## Selection by minimum optical phonon frequency among crystals that contain indium

From a set of 11 crystals that contain indium, a crystal with a minimum optical phonon frequency of 45.21 cm⁻¹, within 3.00 cm⁻¹, is to be found by successive PBEsol calculations with GPAW 26.7.0. The following table lists the candidates together with their volume per atom, taken from earlier calculations.

| candidate | volume per atom (Å³) |
|---|---|
| Y2ScInN4 (P2/m) | 13.03 |
| InPO4 (I4_1/amd) | 11.10 |
| InCu2Au (P-3m1) | 15.85 |
| Al3InAs4 (P-43m) | 24.10 |
| AlGaIn2As4 (Pmm2) | 25.38 |
| AlInBiAs (Pmm2) | 29.70 |
| AlIn5P6 (P-4m2) | 24.40 |
| Na2GaIn (F-43m) | 22.12 |
| InBP2 (P3m1) | 17.69 |
| Ga2InSbAs2 (P3m1) | 26.57 |
| Al2In3SbAs4 (Cm) | 27.07 |

In previous results for crystals that contain indium, the volume per atom and the minimum optical phonon frequency tend to move in opposite directions, so a larger volume per atom is taken to indicate a lower minimum optical phonon frequency when candidates are selected.

Calculation of the first candidate, Al3InAs4, gives 65.90 cm⁻¹.

A larger volume per atom is sought next because the value is too high, and AlInBiAs, with a volume per atom of 29.70 Å³, gives 38.29 cm⁻¹.

From a straight line through the two most recent results, a volume per atom of about 28.30 Å³ is expected to meet the target. Al2In3SbAs4 (27.07 Å³) comes closest among those left and gives 46.57 cm⁻¹.

This result is within the tolerance, so this crystal was identified as the one sought.